This protocol describes a search for the strain along [0001] under uniaxial stress at which the mean nearest-neighbour distance of Ge3Sn (P3m1) equals 2.5233 Å within 0.0020 Å. All runs use LDA in VASP. In this protocol, the allowed settings are fixed to -2.4, -1.2, 0, +1.2 and +2.4 %. Intermediate settings cannot be run.

We begin with 0 %, which yields 2.5119 Å. Known from physics: stretching a crystal usually moves its atoms apart. With the current value too low, the search moves to +1.2 % and obtains 2.5220 Å. With this, the target of 2.5233 Å is met within the tolerance, and the search stops.